This search goes through 16 crystals that contain cobalt to find a mean nearest-neighbour distance of 2.448 Å, within 0.030 Å. We calculate the mean nearest-neighbour distance with vdW-DF-C09 in SIESTA for one crystal at a time.

The following table shows the mean atomic mass, known in advance for every candidate.

```
candidate,mean atomic mass (u)
CdCoO2 (Pmmm),50.8
Al4CoNi2Rh (Pmmm),48.4
VCoO4 (Cmmm),29.0
CoCu (Cmmm),61.2
MnAlCo2 (Heusler),49.9
CoPt (CsCl type),127.0
Co5CuTe8 (F-43m),98.5
CoTe2 (CdI2 type),104.7
CoPdSeO (R3m),65.1
LaCoNiGe2 (P4/nmm),80.4
Co2NiPd (Pmm2),70.7
CoNiRuSi6 (P3m1),43.0
CoPtO2 (R-3m),71.5
Al4CoNi2Ir (Pmmm),59.6
CoNi3Si8 (C2/m),38.3
MnCo (WC type),56.9
```

Among crystals that contain cobalt, a higher mean atomic mass mostly goes with a larger mean nearest-neighbour distance, as earlier results show. The search uses this to choose its candidates.

The first candidate, Co5CuTe8, gives 2.485 Å. A lower mean atomic mass should bring the value down, so we try LaCoNiGe2 (80.4 u) and find 2.531 Å. LaCoNiGe2 does not follow the rule of thumb: its result lies further from the target, so more than the mean atomic mass matters. Since the value is too high, we choose Co2NiPd, with a lower mean atomic mass of 70.7 u. The calculation gives 2.478 Å. The crystal thus fulfils the condition, and the search ends after three runs.